### Identification of a crystal with a given effective hole mass among crystals that contain zinc

The target is an effective hole mass of 0.987 mₑ, with a tolerance of 0.040 mₑ, and the candidates are 14 crystals that contain zinc. Their effective hole mass is calculated individually with PBE in SIESTA 5.4.2. All calculations use structures relaxed beforehand with PBEsol.

The band gap of each candidate is known from earlier calculations and is listed in the following table.

| candidate | structure | band gap (eV) |
|---|---|---|
| ZnBeCd4Te4Se2 | P3m1 | 0.5 |
| MgZn2CdO4 | P3m1 | 0.6 |
| ZnSiO3 | Imm2 | 2.7 |
| Zn2In2CdO6 | R3m | 0.3 |
| Zn4Cd6Te3SeS6 | P1 | 1.0 |
| ZnBe3O4 | Amm2 | 3.7 |
| Mg2Zn3SeS4 | R3m | 2.1 |
| Li2TiZnH8 | P-1 | 1.3 |
| Mg2ZnCdO4 | P4mm | 0.7 |
| MgZn2CdS4 | P3m1 | 2.1 |
| ZnIn2S4 | spinel | 1.5 |
| Zn3Al2O6 | R3m | 1.9 |
| ZnHgS2 | P2 | 0.6 |
| MgZnGa4O8 | F-43m | 2.9 |

Within crystals that contain zinc, those with a larger band gap have in earlier results mostly shown a larger effective hole mass. The next candidate is chosen with this in mind.

1. For MgZn2CdO4, the first candidate, the calculation gives 0.757 mₑ.
2. Being below the target, the result points to a crystal with a larger band gap. For Zn4Cd6Te3SeS6, with 1.0 eV, the calculation gives 0.257 mₑ.
3. The result for Zn4Cd6Te3SeS6 moved away from the target, contrary to the rule of thumb, so the band gap alone does not determine the outcome. The search continues. Being below the target, the result points to a crystal with a larger band gap. For Mg2Zn3SeS4, with 2.1 eV, the calculation gives 0.433 mₑ.
4. Too low a result calls for a larger band gap. The candidate MgZnGa4O8, at 2.9 eV, gives 2.352 mₑ.
5. Being above the target, the result points to a crystal with a smaller band gap. For ZnSiO3, with 2.7 eV, the calculation gives 0.978 mₑ.

The crystal thus meets the target of 0.987 mₑ, and no further candidate is examined.